### The volume per atom of WMoSi2Ge2 (C2/m) as we varied the biaxial strain in the (010) plane

We used GPAW 26.7.0 with PBEsol to work out which biaxial strain in the (010) plane gave WMoSi2Ge2 (C2/m) a volume per atom of 14.267 Å³, allowing 0.030 Å³ either way. Only the settings -1.5, -0.75, 0, +0.75 and +1.5 % are admissible for the calculations.

We started at 0 % and got 14.118 Å³. Since stretching a crystal usually gives it more volume, and our value was too low, we went to +0.75 % next. It came out at 14.273 Å³. This result was close enough to the target of 14.267 Å³, and the search ended after two runs.